## SiGe9 (I-4m2): the biaxial strain in the (001) plane required for a prescribed minimum direct gap

We sought the biaxial strain in the (001) plane at which the minimum direct gap of SiGe9 (I-4m2) reaches 0.71 eV, within 0.02 eV, using r2SCAN calculations in VASP 6.6.1. Runs can be carried out only at -2.4, -1.2, 0, +1.2 and +2.4 %, with no intermediate settings.

At +1.2 %, the initial run returns 0.39 eV. The result lies below the target. Because the direction of change is not yet known, a second run at 0 % was performed, which gives 0.64 eV.

The value approaches the target but does not yet reach it. Going further, to -1.2 %, gives 0.70 eV. The result lies close enough to 0.71 eV to fall within the tolerance, and no further runs are needed.